Picking a crystal by its density of states near the Fermi level among crystals that contain lanthanum

Out of 11 crystals that contain lanthanum, we want the one with a density of states near the Fermi level of 0.39 states/eV per atom, give or take 0.03 states/eV per atom. Each candidate gets its own RPBE run in SIESTA. The structures weren't relaxed with the same method. That was done beforehand with PBE. First, the mean atomic mass. We already have it for all of them:

| candidate | mean atomic mass (u) |
|---|---|
| La2AlFeO6 (P4/mmm) | 46 |
| La2Mn2N3Cl3 (P-6m2) | 54 |
| La3Si2 (P4/mbm) | 95 |
| LaZnNi2Si (I4mm) | 70 |
| LaCrSO2 (P4/mmm) | 51 |
| La2WMoN6 (Pmm2) | 64 |
| LaGaNi2Si (I4mm) | 71 |
| LaMnSi2 (Cmcm) | 63 |
| LaYRu4Sb4 (C2/m) | 112 |
| LaYFe2O6 (P4/mmm) | 44 |
| LaNi2SiBi (I4mm) | 99 |

Here is a useful trend. Among crystals that contain lanthanum, when the mean atomic mass is higher, the density of states near the Fermi level is mostly higher too. Earlier results show this. We follow it.

1. First candidate: LaCrSO2. Result: 0.34 states/eV per atom.
2. Below target. Next is LaMnSi2, whose mean atomic mass is higher, at 63 u. We get 0.39 states/eV per atom.

That is close enough to 0.39 states/eV per atom. We are done after two runs.